This part asks at which biaxial strain in the (001) plane the volume per atom of Zr2TaCo2Si3 (Cmc2_1) comes to 14.72 Å³, with a tolerance of 0.03 Å³. To answer this, calculations were run with PBEsol in the unnamed plane-wave code. It should be kept in mind that runs are possible only at -1.6, -0.8, 0, +0.8 and +1.6 %.

A first run is made at 0 %, and it gives 14.55 Å³.

Because stretching a crystal usually gives it more volume, and the value at this point is too low, it makes sense to move to +0.8 %. This run gave 14.71 Å³. This result is close enough to the target of 14.72 Å³, and the search stops after two runs.